### Which biaxial strain in the (0001) plane gives CaMn2As2 (P-3m1) the required maximum atomic spin moment

We search for the biaxial strain in the (0001) plane that brings the maximum atomic spin moment of CaMn2As2 (P-3m1) to 3.44 μB within 0.01 μB, using PBEsol in GPAW. We relax all structures with PBE before these calculations. The setup permits calculations at -2, -1, 0, +1 and +2 % and at no other settings.

We start at 0 % and obtain 3.49 μB. Too high. Since one point does not fix the direction, a second run at +2 % follows and yields 3.59 μB. A straight line through the last two runs reaches the target at about -1.0 %. The nearest available setting is -1 %, which gives 3.44 μB. This is close enough to 3.44 μB to meet the tolerance, so no further runs follow.